Among 11 crystals of space group P3m1 that contain oxygen, I looked for one with a band gap of 1.43 eV (within 0.20 eV), calculating the candidates one after another with r2SCAN in GPAW 26.7.0. Here are the values of mean nearest-neighbour distance for the candidates, all from earlier calculations:

```
candidate    mean nearest-neighbour distance (Å)
Mg4WSiO8                                    1.85
ZrHfTiO6                                    2.12
ScInO3                                      2.11
Zn2CdHg3O6                                  2.07
Zn2CdO3                                     1.99
LuScO3                                      2.15
ZrHfTiPb3O9                                 2.07
LiGaO2                                      1.86
MgSn2O3                                     2.09
AlCuO2                                      1.82
La5LuO9                                     2.38
```

The choice of candidates is guided by earlier results for crystals of space group P3m1 that contain oxygen, in which a larger mean nearest-neighbour distance has mostly gone together with a larger band gap. The search begins with La5LuO9, for which the band gap is 4.11 eV. As the result lies above the target, the search continues with ScInO3, where the mean nearest-neighbour distance is smaller at 2.11 Å, and obtains 2.80 eV. Following a linear estimate based on the last two results, a mean nearest-neighbour distance near 1.83 Å should hit the target. Among the candidates left, AlCuO2 (1.82 Å) is nearest and gives 0.00 eV. The last two results, joined by a straight line, suggest a mean nearest-neighbour distance of about 1.97 Å. That makes Zn2CdO3 the next choice, with 1.99 Å, and it returns 0.45 eV. The result is too low, so a crystal whose mean nearest-neighbour distance is larger comes next. That is MgSn2O3 (2.09 Å), which gives 1.49 eV. This is the crystal we were looking for, so the search stops here.